## Finding the pressure that gives IrMoO6 (P4/mmm) a chosen density

For IrMoO6 (P4/mmm), we search for the pressure that brings the density to 6.073 g/cm³, allowing a deviation of 0.020 g/cm³. All runs use PBE in VASP. Only the following settings are available for runs: 0, 5, 10 and 20 GPa.

The run at 20 GPa comes first and gives 6.303 g/cm³.

The value so far is too high. Since pressure raises the density, the next setting should be 10 GPa. The run at 10 GPa gives 6.076 g/cm³. This result is close enough to the target of 6.073 g/cm³, and we stop here after two runs.